This brief searches 11 crystals that contain antimony for a minimum direct gap of 3.6 eV within 0.1 eV. Candidates are calculated one by one with r2SCAN in VASP. The crystal structures had been relaxed beforehand with PBEsol.

Listed below is the mean atomic mass of each candidate, known beforehand.

| candidate | mean atomic mass (u) |
|---|---|
| Al6Sb3AsP2 (Cm) | 55.3 |
| Al3Sb2P (P3m1) | 59.2 |
| Bi2Sb2Te5Se (Cm) | 137.8 |
| Ta3SbO10 (P4mm) | 58.9 |
| BaCaSb4O12 (P-31m) | 47.6 |
| KSbF6 (Fm-3m) | 34.4 |
| GaIn4Sb5 (Imm2) | 113.8 |
| NaSbO3 (P4/mbm) | 38.5 |
| Al4GaSb4P (R3m) | 69.6 |
| CdSb (Pbca) | 117.1 |
| Li2NbSbO6 (R3) | 32.5 |

The choice is guided by earlier results for crystals that contain antimony: where the mean atomic mass is higher, the minimum direct gap is mostly smaller. The first candidate is CdSb, with a minimum direct gap of 0.6 eV. As the value is below the target, Ta3SbO10 is chosen next for its lower mean atomic mass of 58.9 u. It yields 2.2 eV. Too low, so the search moves to a lower mean atomic mass and takes Li2NbSbO6, with 32.5 u. The result is 3.6 eV. That matches the target of 3.6 eV within the tolerance, so this is the crystal looked for, found after three runs.